The aim here is to find the biaxial strain in the (0001) plane at which AlIn2Sb2As (P3m1) attains a strain normal to the plane of 1.09 %, to within 0.10 %. The strain normal to the plane is computed with MACE-MPA-0 in MACE 0.3.16. Calculations are available only at the following settings: -1.6, -0.8, +0.8 and +1.6 %.

The search opens with a run at −0.8 %, which gives 0.50 %. The current value is too low, and the physics offers a clear guide here: a crystal that is stretched in a plane usually gets thinner across it. Following this, the search turns to −1.6 %, where the value is 1.03 %. That result is close enough to the target, so no further runs are needed. In total the search took two runs.